How the pressure can bring TaAsO4 (Cmmm) to a wanted mean nearest-neighbour distance

In this section I look for the pressure that brings the mean nearest-neighbour distance of TaAsO4 (Cmmm) to 2.000 Å, within 0.001 Å, with calculations done in VASP at the PBEsol level. Only the settings 0, 1.5, 3 and 4.5 GPa were available for the runs.

The first run, at 0 GPa, gives 2.004 Å. It is known that pressure usually brings the atoms closer together. As the current value was too high, this pointed towards 3 GPa, and that run returned 1.996 Å. Drawing a straight line through the last two results, the target would be reached at about 1.5 GPa. The closest setting available is 1.5 GPa, and it gives 2.000 Å. This value is sufficiently close to the target, and so no further runs were needed.